Which share of P replaced by N gives GaAlP2 (P-4m2) the wanted lattice parameter a

At which share of P replaced by N does the lattice parameter a of GaAlP2 (P-4m2) reach 3.92 Å, within 0.04 Å? PET-OMat-S calculations in UPET answer this. Only the settings 0, 25, 62.5, 75 and 100 % can be computed.

Run one, at 100 %: 3.17 Å.
An extreme setting was tried first and returned a value below the target. The search continues on the one side left, with 75 %, which gives 3.36 Å.
A straight line through the two latest results meets the target near 1 %, so the next run uses 0 % and gives 3.90 Å.
That result meets the target of 3.92 Å within the tolerance. The search stops after three runs.